Ionisation energy of InAlSb2 (R3m) as a function of thickness of a film with (11-20) faces

For InAlSb2 (R3m), the ionisation energy should be 4.87 eV, within 0.01 eV. Which thickness of a film with (11-20) faces gives this? PBEsol calculations in SIESTA are used to find out. The choice of setting is limited to 4.4, 6.7, 8.9 and 11.1 Å.

Start at 11.1 Å. The result is 4.61 eV.

The first run sat at an end of the range. Its value was too low. So only the settings on one side are left. We try 6.7 Å next and get 4.68 eV.

The direction was right, but the step was too short. So we go on to 4.4 Å. The result is 4.87 eV.

This meets the target 4.87 eV. No further runs are needed.